The in-plane stress of SiGe (P-6m2) should come to -3.269 GPa, within 0.300 GPa. Runs with MACE-MPA-0 in MACE 0.3.16 search for the biaxial strain in the (0001) plane that gives it. The only available settings are -1.6, -0.8, +0.8 and +1.6 %.

First run at +0.8 %: 1.397 GPa.

The value so far is too high. Since more stretching needs more tensile stress, the next run uses -0.8 %, which gives -1.514 GPa.

A straight line through the last two runs reaches the target at about -1.76 %. The nearest available setting, -1.6 %, gives -3.131 GPa.

The target, -3.269 GPa, is reached within tolerance, so the search ends here after three runs.